Calculations with PBE in VASP are used to find the biaxial strain in the (010) plane at which the volume per atom of TaNbN2 (Pmm2) is 11.105 Å³, within 0.020 Å³. The available runs are restricted to -1, 0, +1 and +2 %, and no intermediate settings can be computed.

The initial run is made at 0 % and yields 10.941 Å³. The current value is too low. It is known that stretching a crystal usually gives it more volume. The search therefore moves to +2 %, which yields 11.268 Å³. From a linear estimate based on the last two runs, the target lies at about +1.0 %. The next run is therefore made at +1 %, the nearest available setting, and gives 11.099 Å³. This value meets the target of 11.105 Å³ within the tolerance, and no further run is needed.